Mg2Cd2HgTe5 (C2): solving for the share of Te replaced by Se at a wanted density

The aim is the share of Te replaced by Se at which Mg2Cd2HgTe5 (C2) has a density of 5.389 g/cm³ (tolerance 0.009 g/cm³). Runs were done with PBEsol in the unnamed plane-wave code. The setting can only take the values 0, 40, 60, 80 and 100 %.

At 60 % the result is 5.362 g/cm³.

Too low. With a single point the direction is unknown, so a second run at 0 %: 5.449 g/cm³.

From a linear estimate the target lies at about 41 %, so next is 40 %, the closest available. It gives 5.394 g/cm³.

The target was 5.389 g/cm³, and this result is within the tolerance, which ends the search.